Finding the biaxial strain in the (0001) plane that gives Bi2TeSeS (R3m) a target strain normal to the plane

At which biaxial strain in the (0001) plane does the strain normal to the plane of Bi2TeSeS (R3m) reach -1.2 %, within 0.1 %? Calculations with PBE+D3(BJ) in VASP answer this. Calculations are available only at the following settings: -1, -0.5, +0.5 and +1 %.

A first calculation at -1 % yields 1.1 %.

The value so far is too high. Since a crystal that is stretched in a plane usually gets thinner across it, the next run moves to -0.5 %, which gives 0.5 %.

The linear estimate from the last two runs is about +0.92 %. We take +1 %, the nearest setting available, and obtain -1.2 %.

Here the result meets the tolerance, and the search ends.